I tried to identify which of 14 crystals of space group C2 has a band gap matching 3.2 eV within 0.1 eV. For this I ran LDA calculations in GPAW 26.7.0, one candidate at a time. All structures were taken from an earlier relaxation with r2SCAN.

Before calculating anything, I listed the known mean atomic mass of every candidate.

| candidate | mean atomic mass (u) |
|---|---|
| LuYSc2Ta4O16 | 56 |
| Sc2In2Sb3F3 | 74 |
| GeSnO4 | 43 |
| LaYTaNbO8 | 52 |
| SiGeSn2O8 | 39 |
| Si2SnO6 | 30 |
| CaAgAuSiS4 | 63 |
| ZrHfSi2Ge2 | 79 |
| Mg10InTl | 47 |
| TiWSi2Ge2 | 72 |
| Cu3SbTe2S2 | 79 |
| Sn4TeSeS6 | 73 |
| Ga3AsP2O12 | 30 |
| Mg4Hg2Te4SeS | 93 |

I chose the next candidate based on earlier results for crystals of space group C2, where a higher mean atomic mass usually comes with a smaller band gap. My first calculation was for ZrHfSi2Ge2, with a result of 0.0 eV. To bring the result up, I went to GeSnO4, which has a lower mean atomic mass (43 u). Its result was 2.5 eV. Because the result was too low, I looked for a lower mean atomic mass and chose Si2SnO6 at 30 u. I got 3.3 eV. That meets the target of 3.2 eV within the tolerance, so this is the crystal I wanted, found after three runs.